Which of 12 sheets that contain oxygen had an electron affinity of 4.6 eV, to within 0.1 eV, was determined by calculating one candidate at a time with HSE06@PBE in GPAW. The geometries used here came from an earlier relaxation with r2SCAN+D3(BJ).

Before the search, the band gap of each candidate was known from earlier calculations. The values were these.

```
candidate          form  band gap (eV)
AlClO      single layer          7.506
PtO2       single layer          3.279
ZrMo2O8    single layer          5.100
LaIO       single layer          5.385
BiBrO          3 layers          3.100
Bi2BrClO2      2 layers          3.333
SbPO4      single layer          5.925
AgNO2          3 layers          2.349
SnO        single layer          3.410
CdMoTeO6       2 layers          4.573
ZnCdH4O4   single layer          3.970
Ge3Sb2O9       2 layers          4.776
```

The choice of candidates followed earlier results for sheets that contain oxygen, in which a larger band gap mostly came with a smaller electron affinity.

Ge3Sb2O9 was calculated first and gave 1.8 eV. The value lay below the target. BiBrO, with a smaller band gap of 3.100 eV, was calculated next and gave 4.6 eV. The result matched the target of 4.6 eV within the tolerance, so this crystal was the one sought.